The aim was to find which of 11 crystals of two elements has a Young's modulus of 125 GPa, within 7 GPa. Candidates were calculated one after another using PET-OMat-S in UPET 0.3.1.

For each candidate, the mean nearest-neighbour distance has been calculated previously. The values are collected below.

```
candidate          mean nearest-neighbour distance (Å)
MnCo3 (C2/m)                                      2.47
AlCu3 (Fm-3m)                                     2.52
Co2Cu3 (Immm)                                     2.44
LiAg2 (P-3m1)                                     2.77
ZrPd5 (F-43m)                                     2.75
Al3Ga (Cmmm)                                      2.87
Li9Si4 (P6_3/mmc)                                 2.52
Ag5Au4 (I4/mmm)                                   2.92
Al2Pt (I4/mmm)                                    2.58
Fe3Pd (P-3m1)                                     2.50
AlPd (CsCl type)                                  2.66
```

For crystals of two elements, earlier results indicate that the Young's modulus is mostly lower where the mean nearest-neighbour distance is larger. The choice of candidates follows this trend.

1. For the first candidate, LiAg2, the Young's modulus came out as 51 GPa.
2. The value was too low. The next candidate, Al2Pt, has a smaller mean nearest-neighbour distance of 2.58 Å, and it gave 130 GPa.

It is therefore the crystal that was looked for. The search required two runs.